Among 15 crystals that contain fluorine, one with a Debye temperature of 455.8 K is sought. The tolerance is 9.0 K. Calculations run one by one with UPET and PET-OMat-S.

For each candidate, the mean atomic mass is known in advance:

| candidate | mean atomic mass (u) |
|---|---|
| CoSnF6 (Fm-3m) | 36 |
| KMnF3 (cubic perovskite) | 30 |
| CaClF (P4/nmm) | 32 |
| Cs2ZrFe3F12 (R-3m) | 42 |
| KZnF3 (cubic perovskite) | 32 |
| Cs2NaYF6 (Fm-3m) | 49 |
| SrCoF6 (R-3m) | 33 |
| CoNiF4 (Cmmm) | 32 |
| MgCoF4 (Cmmm) | 27 |
| NiF2 (P4_2/mnm) | 32 |
| KCaF3 (cubic perovskite) | 27 |
| K3TeF (Pm-3m) | 53 |
| Cs2SiF6 (Fm-3m) | 45 |
| CdCoF4 (Cmmm) | 41 |
| Cs4MnNi3F12 (R-3m) | 50 |

Earlier results for crystals that contain fluorine show a trend. Those with a higher mean atomic mass mostly have a lower Debye temperature. This guides the choice of candidate.

1. First, CdCoF4 is calculated. It gives 327.1 K.
2. The target is higher. Hence KMnF3 is tried, whose mean atomic mass is lower at 30 u. Its value is 394.0 K.
3. This is below the target. The next candidate should have a lower mean atomic mass. The choice is MgCoF4 (27 u), which gives 458.5 K.

This crystal meets the target of 455.8 K. The search ends here.